### Pressure required for a target band gap in LiInPCl (R3m)

At which pressure does the band gap of LiInPCl (R3m) come to 0.41 eV, within 0.03 eV? Calculations with PBE+D3(BJ) in ABINIT 10.8.3 answer this. Only the settings 0, 2, 4 and 8 GPa can be used for the calculations.

We start at 0 GPa, which gives 1.04 eV.

The starting setting sat at the edge of what is available, and the value it produced is too high. That leaves only settings on one side. Running 2 GPa next gives 0.72 eV.

From the last two runs, a linear estimate places the target near 3.9 GPa. The run at 4 GPa, the nearest available setting, gives 0.58 eV.

A straight line through the last two runs reaches the target at about 6.4 GPa. The nearest available setting is 8 GPa, which gives 0.42 eV.

That result is close enough to 0.41 eV, and the search stops.